The question was which biaxial strain in the (111) plane brings the in-plane stress of Mg3P2 (Pn-3m) to 1.0 GPa, give or take 0.2 GPa. I answered it with PBE runs in VASP 6.6.1. Keep in mind that the settings are limited to -1.5, -0.75, +0.75 and +1.5 %.

The first run, at -1.5 %, gave -2.0 GPa.

The value is too low. From physics, more stretching needs more tensile stress. So the next run uses +0.75 %. The result is 0.9 GPa. This lies within the tolerance of the target. The search took two runs.